# Matching a target transverse speed of sound within a set of crystals that contain vanadium

This search asks which of 9 crystals that contain vanadium reaches a transverse speed of sound of 4.5 km/s, with a tolerance of 0.1 km/s. The calculations use PET-MAD-S 1.6 in UPET and treat the candidates one by one.

The table below lists the volume per atom of all candidates, taken from calculations done earlier.

| candidate | structure | volume per atom (Å³) |
|---|---|---|
| NbV3N5 | Cm | 9.89 |
| TiVCN | P4/mmm | 9.32 |
| VInPb2O6 | P4/mmm | 13.03 |
| Mg4V2O9 | P-3c1 | 9.93 |
| TaVCN | P4/mmm | 9.98 |
| TiV2H4 | I4_1/a | 7.38 |
| TaVP2 | Pmm2 | 14.53 |
| VGaSb4Se10 | Cm | 28.88 |
| Ta2VCN2 | P3m1 | 10.30 |

Earlier work on crystals that contain vanadium shows a trend that helps here, since a larger volume per atom tends to come with a lower transverse speed of sound. Following this trend, we can pick the next candidate more sensibly.

Our first choice is Ta2VCN2. Its transverse speed of sound turns out to be 4.2 km/s. The result is too low. Following our rule, we turn to TiVCN, which has a smaller volume per atom of 9.32 Å³, and obtain 5.2 km/s. To bring the value down toward the target, we pick a crystal with a larger volume per atom, namely Mg4V2O9 with 9.93 Å³. It yields 4.5 km/s. So this is the crystal we were looking for, with a result close enough to 4.5 km/s. The search took three runs.